We search 11 crystals of 5 elements for a bulk modulus of 36.13 GPa, with a tolerance of 6.00 GPa, calculating one candidate at a time with SevenNet-l3i5 in SevenNet 0.13.0.

Earlier calculations give the volume per atom of each candidate, as listed in the table below.

\begin{tabular}{lrr}
\hline
candidate & structure & volume per atom (Å³) \\
\hline
Al8CoCuRh2Ru4 & Cmmm & 13.390 \\
ZrHfGeSnO8 & Pm & 12.102 \\
AlGa2In5Sb5P3 & Pm & 30.127 \\
In4Si2GeSnO14 & Cm & 13.335 \\
LaTaSiGeO8 & I-4m2 & 12.613 \\
AlGa2Cd3Bi3Te3 & Cm & 34.992 \\
MgCdGeSnO6 & R3 & 11.686 \\
AlGa2In2As3P2 & Cm & 24.611 \\
Mg4Si2GeSnO12 & P1 & 12.346 \\
TaNbAl2Pb4O12 & I4/mmm & 12.641 \\
HfSi2Ge2Sn3O16 & C2 & 10.417 \\
\hline
\end{tabular}

Among crystals of 5 elements, a larger volume per atom has mostly gone with a lower bulk modulus in earlier results. This helps us decide which candidate to try.

First, TaNbAl2Pb4O12 is calculated, giving a bulk modulus of 168.13 GPa.

Since the value is too high, we try AlGa2In5Sb5P3, whose volume per atom is larger at 30.127 Å³. The result is 44.16 GPa.

Too high. A larger volume per atom should help, so AlGa2Cd3Bi3Te3 is next, with a volume per atom of 34.992 Å³. It gives 35.27 GPa.

This crystal meets the requirement, so no further candidates need to be checked.